Tuning the lattice parameter a of GeSn3 (P2/m) by share of Sn replaced by Ga

The share of Sn replaced by Ga is varied until the calculated lattice parameter a of GeSn3 (P2/m) comes within 0.008 Å of 7.574 Å. All runs use PET-OMAD-S in UPET. The admissible settings for a run are limited to 0, 4.17, 8.33 and 16.67 %.

The first run, at 0 %, gives 7.740 Å.

At the limit of the range the value obtained was higher than required. The search therefore moves inward to 8.33 %, for which the calculation gives 7.666 Å.

The straight line through the two most recent points crosses the target at about 18.7 %. A run at 16.67 %, the nearest available setting, gives 7.577 Å.

As this is within the tolerance of the target value, no further runs were made. The search required three runs.